## Target strain normal to the plane of KNi2Se2 (I4/mmm) via control of biaxial strain in the (001) plane

This search determines the biaxial strain in the (001) plane that brings the strain normal to the plane of KNi2Se2 (I4/mmm) to -1.44 %, within 0.30 %. Calculations use PET-MAD-S 1.6 and are performed in UPET. Runs are available only at the following settings: -2, -1, +1 and +2 %.

The first run is made at -2 % and gives 2.72 %. The current result is too high. It is known that a crystal that is stretched in a plane usually gets thinner across it. Accordingly, -1 % is chosen next. Result: 1.40 %. The last two results, joined by a straight line, put the target near +1.2 %. The run is made at +1 %, the closest available setting, and gives -1.39 %. This meets the target within the tolerance, which concludes the search.